### Finding the pressure at which BaPbNCl (Pmm2) reaches a target lattice parameter c

This search targets a lattice parameter c of 4.87 Å (within 0.01 Å) for BaPbNCl (Pmm2) by varying the pressure. All runs use PBEsol in CP2K 2026.2. Only the settings 0, 1.5, 3, 4.5 and 6 GPa could be computed, so the answer has to be chosen from among them.

A first calculation at 6 GPa results in 4.67 Å. At this point my result was too low. It is known that pressure usually shortens the lattice parameters, so the next setting I chose was 3 GPa, and it yielded 4.79 Å.

From a linear estimate based on the last two runs, I expect the target near 1.0 GPa. I run the closest available setting, 1.5 GPa, and obtain 4.87 Å. The result agrees with 4.87 Å within the tolerance, which concluded the search. In total I made three runs.